# Finding the thickness of a film with (010) faces that gives CaF2 (Pmc2_1) the wanted surface energy

Using r2SCAN in VASP, we look for the thickness of a film with (010) faces at which the surface energy of CaF2 (Pmc2_1) equals 0.700 J/m² to within 0.004 J/m². Keep in mind that calculations are available only at 4.2, 8.3, 12.5 and 16.7 Å, so the answer has to be one of these settings.

Starting at 12.5 Å, we find 0.788 J/m².

Since the result lies above the target and a single run shows no trend, we add a run at 4.2 Å. It gives 0.701 J/m². That is within the tolerance, which ends the search after two runs.